Which of 10 crystals of space group P-31c has a lattice parameter a of 6.06 Å, within 0.05 Å? The lattice parameter a is calculated for one candidate at a time with r2SCAN in VASP 6.6.1.

The table below gives the known mean atomic mass of every candidate.

```json
[
  {"candidate": "LiGaPdCl6", "mean atomic mass (u)": 44},
  {"candidate": "LiGaPdF6", "mean atomic mass (u)": 33},
  {"candidate": "LiGaNiCl6", "mean atomic mass (u)": 39},
  {"candidate": "Ti2Te3", "mean atomic mass (u)": 96},
  {"candidate": "LiGaPtCl6", "mean atomic mass (u)": 54},
  {"candidate": "LiGaPdH6", "mean atomic mass (u)": 21},
  {"candidate": "Ag5HgSbO6", "mean atomic mass (u)": 74},
  {"candidate": "SrGeTeS6", "mean atomic mass (u)": 53},
  {"candidate": "Ta6CN2", "mean atomic mass (u)": 125},
  {"candidate": "LaCrTeO6", "mean atomic mass (u)": 46}
]
```

Within crystals of space group P-31c, the lattice parameter a is mostly larger where the mean atomic mass is higher. Earlier results show this trend. It guides which candidate comes next.

1. Starting with LiGaPtCl6 gives 6.13 Å.
2. The result is above the target. The next candidate should have a lower mean atomic mass. SrGeTeS6, at 53 u, gives 6.27 Å.
3. The run for SrGeTeS6 went the wrong way. The mean atomic mass evidently does not settle the outcome by itself. Since the value is above the target, a candidate with a lower mean atomic mass is chosen: LiGaPdCl6, at 44 u. Its result is 6.13 Å.
4. By a straight line through the last two results, the target lies at a mean atomic mass of about 39 u. Among those not yet calculated, LiGaNiCl6 is closest, with 39 u. Its result is 6.04 Å.

This crystal is the match. The search took four runs.